We calculate the lattice parameter a of 9 crystals of the Cu3Au type that contain ruthenium one by one with r2SCAN in GPAW until one reaches 3.561 Å within 0.004 Å.

The mean atomic mass of each candidate is already known and appears in the following table.

| candidate | mean atomic mass (u) |
|---|---|
| GaRu3 | 93.23 |
| Ru3W | 121.76 |
| Rh3Ru | 102.45 |
| NbRu3 | 99.03 |
| Ni3Ru | 69.29 |
| VRu3 | 88.54 |
| Pd3Ru | 105.08 |
| TaRu3 | 121.04 |
| RhRu3 | 101.53 |

For crystals of the Cu3Au type that contain ruthenium, earlier results link a higher mean atomic mass to a mostly larger lattice parameter a, and the search relies on this link. The search starts at RhRu3, whose lattice parameter a is 3.795 Å. Since the result is too high, the next candidate has a lower mean atomic mass. We choose Ni3Ru (69.29 u) and obtain 3.562 Å. The result matches the target within the tolerance, which identifies this crystal as the one sought.